The task was to set the share of K replaced by Na so that KH (rock salt) had a mean nearest-neighbour distance of 2.68 Å, within 0.02 Å. Calculations with PBEsol in VASP answered it. Runs were possible only at 0, 25, 50, 75 and 100 %.

First we tried 50 %. That gave 2.63 Å. The value lay below the target. One run could not tell us which way to move. At 0 %, we got 2.80 Å. We drew a straight line through the last two results. It hit the target near 35 %. We ran the closest setting, 25 %, and got 2.72 Å. We stopped here. The neighbours 25 % and 50 % gave results on either side of the target of 2.68 Å, but both fell outside the tolerance. The closer was 25 %, at 2.72 Å. Interpolating linearly between them gave roughly 36 %.